# Pressure and the density of LiZnP (half-Heusler)

Calculations with LDA in ABINIT show at which pressure the density of LiZnP (half-Heusler) comes to 4.05 g/cm³, within 0.03 g/cm³. The available settings are 0, 3, 6, 9 and 12 GPa. No others can be used.

First, a run at 12 GPa. It gives 4.42 g/cm³. The current result is too high. Because pressure raises the density, the search turned to 6 GPa, which gave 4.19 g/cm³. Drawing a straight line through the last two results gives about 2.3 GPa. The run at 3 GPa, the nearest setting, yields 4.06 g/cm³. This is within the tolerance, and the search ends.